Question: which of 10 crystals that contain niobium reaches an elastic constant C11 of 556.54 GPa, within 10.00 GPa? I compute candidates one by one using PBEsol in the unnamed code. Known volumes per atom from earlier calculations, one per candidate:

\begin{tabular}{lrr}
\hline
candidate & structure & volume per atom (Å³) \\
\hline
NbAl3Ni2 & P4/mmm & 13.231 \\
ZrNbMo2N4 & P4/mmm & 10.502 \\
ZrNbSi & P3m1 & 18.840 \\
NbSiC2 & R3m & 12.144 \\
HfNb5N6 & P-6m2 & 10.584 \\
KSrNb2O6 & P4/mmm & 12.810 \\
NbMo2CN2 & P-6m2 & 10.211 \\
ZrNbC & R3m & 15.189 \\
TiNb2MoN4 & P3m1 & 10.159 \\
NbWC & R3m & 13.002 \\
\hline
\end{tabular}

Guide for the choice: in earlier results for crystals that contain niobium, crystals with a larger volume per atom have mostly had a lower elastic constant C11.

1. First, KSrNb2O6: 327.03 GPa.
2. Too low. I pick TiNb2MoN4, with a smaller volume per atom of 10.159 Å³, and get 560.41 GPa.

This crystal meets the target, which ends the search after two runs.